Calculations with optB88-vdW, run in CP2K, are used to find the share of As replaced by P that gives CaAs3 (C2/m) a lattice parameter a of 9.19 Å within 0.02 Å. Runs may be made at 0, 16.7, 66.7, 83.3 and 100 %. No other settings are possible.

A first run is made at 100 %. It gives 8.66 Å. The first value, obtained at the extreme setting, falls short of the target. Only one side is left open, and the next run, with 83.3 %, gives 8.75 Å. The last two runs, joined by a straight line, point to about 2 %. At 0 %, the nearest setting available, the result is 9.18 Å. This is within the tolerance, and the search ends here.